The goal is a minimum direct gap of 0.34 eV for CdCu2SiTe4 (I-42m), within 0.01 eV. We look for the biaxial strain in the (100) plane that gives it. The runs use PBEsol in GPAW. There are runs at -4.5, -3, -1.5 and 0 %. Those are the only settings we can use.

First try: -4.5 %. That gives 0.28 eV.

At the extreme setting used first, the computed value is too low. The remaining settings lie on a single side, and -1.5 % is taken next. It gives 0.38 eV.

The last two runs define a straight line. That line reaches the target around -2.7 %. So we go to -3 %, which gives 0.34 eV.

That is close enough to the target. The search took three runs.

All the runs are collected in the table that follows. The order is the order in which they were made.

<table>
<tr><th>strain (%)</th><th>minimum direct gap (eV)</th></tr>
<tr><td>-4.5</td><td>0.28</td></tr>
<tr><td>-1.5</td><td>0.38</td></tr>
<tr><td>-3</td><td>0.34</td></tr>
</table>